Using optB88-vdW in VASP, I searched for the strain along [0001] under uniaxial stress that brings the uniaxial stress of Be (hcp) to 5.9 GPa, within 0.8 GPa. The available settings are -2.4, -1.2, +1.2 and +2.4 %. No runs are possible between or beyond these values.

At +1.2 %, the first run gave 4.4 GPa. The current value is too low. More stretching needs more tensile stress, so I chose +2.4 % as the next setting. It gave 8.4 GPa. No setting met the tolerance. The target of 5.9 GPa lies between the results for +1.2 % and +2.4 %, which are neighbouring settings, but neither result is close enough. The closer of the two is +1.2 %, at 4.4 GPa. A straight line between the two results reaches the target at about +1.6 %.